Which of 12 sheets that contain platinum has a minimum direct gap of 1.968 eV, within 0.070 eV? I calculate the minimum direct gap with r2SCAN+D3(BJ) in VASP, one candidate at a time.

The table shows the mean nearest-neighbour distance of the candidates, taken from earlier calculations.

```
candidate            form  mean nearest-neighbour distance (Å)
HfPtSe2S2    single layer                               2.4701
HfPt3Te4Se4      2 layers                               2.5982
ZrPt2Te3Se3  single layer                               2.5916
PtSeS            4 layers                               2.4389
PtO2             3 layers                               2.0342
ZrPtSe2S2        4 layers                               2.4770
HfPt3Se5S3   single layer                               2.4602
Pt4SeS7      single layer                               2.3934
PtSn2S6      single layer                               2.4631
Tl2Pt4Bi3I3  single layer                               2.7555
TiPtTe2Se2   single layer                               2.5684
PtSnS4       single layer                               2.4228
```

Earlier results for sheets that contain platinum show that those with a larger mean nearest-neighbour distance mostly have a smaller minimum direct gap. I use this to guide my choice. I begin the search with Tl2Pt4Bi3I3 and obtain a minimum direct gap of 1.462 eV. That is too low, so I turn to a crystal with a smaller mean nearest-neighbour distance: HfPt3Te4Se4, whose mean nearest-neighbour distance is 2.5982 Å. It gives 0.438 eV. I expected HfPt3Te4Se4 to come closer, but its result moved away from the target. The mean nearest-neighbour distance is clearly not all that counts, so I continue. Since the value is too low, I choose a crystal with a smaller mean nearest-neighbour distance, namely Pt4SeS7 at 2.3934 Å. Its result is 2.116 eV. A linear estimate based on the last two results points to a mean nearest-neighbour distance of about 2.4115 Å. With 2.4228 Å, PtSnS4 is the closest candidate left. It gives 1.991 eV. This is the crystal I was looking for, so the search ends here.